Target: a mean nearest-neighbour distance of 1.21 Å, within 0.02 Å, among 11 crystals that contain nickel. Candidates are computed one by one using rVV10 in VASP. Candidates and their mean atomic mass, known beforehand:

| candidate | structure | mean atomic mass (u) |
|---|---|---|
| NiH2O2 | P-3m1 | 18.5 |
| MnCoNiGe | F-43m | 61.3 |
| MnCoNi2B2 | Fmm2 | 42.1 |
| Ni3PtSi4 | Pm | 60.4 |
| NiO | rock salt | 37.3 |
| Ni2PtSi6 | P-3m1 | 53.4 |
| CoNi | R-3m | 58.8 |
| GaNiS2Br2 | Pmm2 | 58.7 |
| CoNiSi | Pnma | 48.6 |
| Ni2IrSi6 | P-3m1 | 53.1 |
| InCo2Ni | I4/mmm | 72.8 |

Earlier results for crystals that contain nickel show that those with a higher mean atomic mass mostly have a larger mean nearest-neighbour distance, which guides the choice.

For Ni3PtSi4, the first candidate, the result is 2.33 Å. Too high. Next is NiO, with the lower mean atomic mass of 37.3 u, giving 2.12 Å. Since the value is too high, we pick NiH2O2 with its lower mean atomic mass (18.5 u) and obtain 1.20 Å. This lies close enough to the target of 1.21 Å, which makes this crystal the answer.